For BP (wurtzite), the share of P replaced by As is varied until the cohesive energy reaches 2.873 eV/atom within 0.060 eV/atom. Each run is a Hartree-Fock calculation in VASP. The geometries come from an earlier relaxation with r2SCAN. At present, the runs are limited to 0, 25, 50 and 100 %.

A first calculation at 25 % yields 3.214 eV/atom. The value is above the target. With only one run, the direction is not yet known, so 100 % is tried next and gives 2.765 eV/atom. With the target somewhere between 25 % and 100 %, the next choice is 50 %, which gives 3.056 eV/atom. Between 50 % and 100 %, two neighbouring settings, the results bracket 2.873 eV/atom, but neither is within the tolerance. 100 % is the nearer of the pair and gives 2.765 eV/atom. Drawing a straight line between the two results suggests that the target would be reached at about 81 %.